To locate the biaxial strain in the (100) plane giving a band gap of 0.519 eV (within 0.006 eV) for CdSnO3 (C2/m), a series of LDA calculations was run in SIESTA. All crystal structures had been relaxed with PBEsol before these calculations. The grid of settings comprised -2.4, -1.6, -0.8 and 0 % only.

At 0 %, the initial calculation yielded 0.639 eV. Since the result from the extreme setting used first was too high, all remaining candidates lay on one side of it. The run with -1.6 % followed and yielded 0.568 eV. A straight line through the last two runs reached the target at about -2.70 %. The nearest available setting was -2.4 %, which gave 0.523 eV. This was within the tolerance, and the search ended.